Candidates: 14 crystals that contain indium. Target formation energy −0.944 eV/atom ± 0.040 eV/atom. One calculation per candidate, SevenNet-l3i5+D3(BJ), SevenNet. Candidates with their volume per atom, as calculated before:

| candidate | structure | volume per atom (Å³) |
|---|---|---|
| In4SbAs3 | Cm | 29.9 |
| In6Te5S | Cm | 30.0 |
| In2TeSe | P6_3mc | 32.8 |
| In4Se3S | Pm | 29.0 |
| GaInS2 | P6_3mc | 24.0 |
| Sc3InO6 | R3 | 12.1 |
| Sc3AlIn2N6 | Cm | 11.4 |
| In8Te3Se3S2 | Pm | 31.1 |
| InCdAgSe3 | Cc | 28.1 |
| GaIn2Sb3 | Cc | 32.7 |
| ScAl2InN4 | P4mm | 10.3 |
| GaInSb2 | P3m1 | 31.7 |
| YSc2In3N6 | C2/m | 12.6 |
| Ga3InSe3S | P3m1 | 25.1 |

Previous results for crystals that contain indium: larger volume per atom, mostly higher formation energy. Used to order the candidates.

Sc3AlIn2N6 first. Result −1.163 eV/atom. This is too low, so the next candidate has a larger volume per atom: YSc2In3N6, with 12.6 Å³. It gives −0.938 eV/atom. This is the crystal sought. Search closed.